# Search among films with (110) faces for a given ionisation energy

The question here is which of 11 films with (110) faces has an ionisation energy of 6.69 eV, within 0.07 eV. I calculated the ionisation energy for one candidate at a time with PBE+D4 in VASP. All structures had first been relaxed using PBEsol.

I list below the band gap of the candidates, as known from earlier calculations.

```
candidate      crystal structure                     film  band gap (eV)
ZnSe(110)            zinc blende                    6.0 Å           1.99
GaN(110)                       –  11 Å, Ga at the surface           1.58
RbI(110)               CsCl type                   18.5 Å           3.27
In2AsP(110)                    –    9 Å, P at the surface           0.92
Al2Ga5N7(110)                  –  11 Å, Al at the surface           1.66
CaSO4(110)                 F-43m                    9.0 Å           4.03
In2AsN(110)                    –    9 Å, N at the surface           0.16
In2O3(110)                  C2/m                   12.7 Å           0.99
Ga5In2N7(110)                  –  11 Å, In at the surface           0.23
Ga5B2N7(110)                   –   11 Å, B at the surface           1.32
Si2N2O(110)               Cmc2_1                   14.1 Å           3.74
```

Among films with (110) faces, a larger band gap has mostly gone with a higher ionisation energy in earlier results. This guided the choice of candidates.

I began with In2O3(110), which gave 5.95 eV.

This is too low, so I turned to a crystal with a larger band gap: Al2Ga5N7(110), whose band gap is 1.66 eV. It gave 5.42 eV.

The result for Al2Ga5N7(110) moved away from the target, against the rule of thumb, so the band gap is not all that counts. To bring the value up, I chose CaSO4(110), whose band gap is larger at 4.03 eV. Its result was 6.65 eV.

The calculation for CaSO4(110) gave 6.65 eV, which meets the target of 6.69 eV.